Target: Debye temperature of 375.7 K (tolerance 8.0 K). Candidates: 11 crystals of space group R3m. Method: PBE, VASP 6.6.1, one candidate per run.

Earlier calculations give the following mean nearest-neighbour distance for each candidate.

| candidate | mean nearest-neighbour distance (Å) |
|---|---|
| ScZnInO4 | 2.0553 |
| Cd3Hg2Te5 | 2.8714 |
| AlInAs2 | 2.5276 |
| Al2SbAs | 2.5421 |
| HfZnP2 | 2.4396 |
| Mg2TeS | 2.5566 |
| AlBSb2 | 2.4095 |
| BiSb7 | 2.9593 |
| AlGa2In2P5 | 2.4271 |
| Al4SbAs3 | 2.5046 |
| KNbO3 | 2.0709 |

In earlier results for crystals of space group R3m, mean nearest-neighbour distance and Debye temperature mostly move in opposite directions: a larger mean nearest-neighbour distance means a lower Debye temperature. This informs which candidate is tried.

The first candidate is AlBSb2. Its Debye temperature is 327.5 K.

The result falls short of the target. The next choice, KNbO3, has a smaller mean nearest-neighbour distance of 2.0709 Å and gives 376.2 K.

The crystal sought has been found, after two runs.